**Tuning the Fermi velocity of TiWCN (R3m) by varying the pressure**

For TiWCN (R3m), find the pressure that gives a Fermi velocity of 6.33 ×10⁵ m/s, within 0.01 ×10⁵ m/s. Method WC, program SIESTA 5.4.2. The settings are limited to 0, 3, 6 and 12 GPa.

Start at 3 GPa, giving 6.29 ×10⁵ m/s.

The value is below target. One run does not show which way to go, so 6 GPa is tried next, giving 6.35 ×10⁵ m/s. No setting meets the target. The target of 6.33 ×10⁵ m/s lies between the results for 3 GPa and 6 GPa, but neither is within tolerance. Closest is 6 GPa, with 6.35 ×10⁵ m/s. A straight line between the two results reaches the target at about 5.0 GPa.